## Finding the biaxial strain in the (100) plane at which BaSi6N8 (Imm2) has the wanted volume per atom

For BaSi6N8 (Imm2), the task is to tune the biaxial strain in the (100) plane until the volume per atom is 11.97 Å³, within 0.02 Å³. Each setting is calculated with r2SCAN in VASP. The calculations can be done at -1, -0.5, 0, +0.5 and +1 % and at no other settings.

The search begins at -1 %, with a result of 11.81 Å³. Our current value was too low. Physics helps here: stretching a crystal usually gives it more volume. That fixes the side of the next setting, -0.5 %, and the run there gave 11.89 Å³. The last two runs define a straight line that crosses the target at about 0.00 %. At 0 %, the closest setting we can use, the result is 11.97 Å³. The value is within the tolerance, and we stopped the search at this point, after three runs in total.